**Reaching a wanted in-plane stress in LaYAl2O6 (R32) by adjusting the biaxial strain in the (0001) plane**

The question for LaYAl2O6 (R32) is this: at which biaxial strain in the (0001) plane does its in-plane stress come to -9.902 GPa, within 0.900 GPa? Calculations with MACE-MPA-0 in MACE will tell us. We should keep in mind that runs are possible only at -2, -1, +1 and +2 %.

The search opens with a run at -1 %, which gives -4.570 GPa.

So far the result is too high. Physics tells us that more stretching needs more tensile stress, and following that hint we move to -2 %, where the value comes out at -9.403 GPa.

That falls within the tolerance, so no further runs are needed, and the search is complete after two runs.